At which pressure does the minimum direct gap of Na2TaNbO6 (Pmm2) reach 2.19 eV, to within 0.01 eV? Calculations with PBEsol in VASP 6.6.1 can answer that. Runs are possible at 0, 3, 6, 9 and 12 GPa, and at no other settings.

The search opens at 0 GPa, with a result of 2.10 eV. With the first run at a limit of the range and its value too low, the remaining candidates all lie on one side. Trying 6 GPa next gives 2.13 eV. That was a move in the right direction, only too short. A run further on, at 12 GPa, yields 2.19 eV. This lands close enough to the target of 2.19 eV, and the search stops there.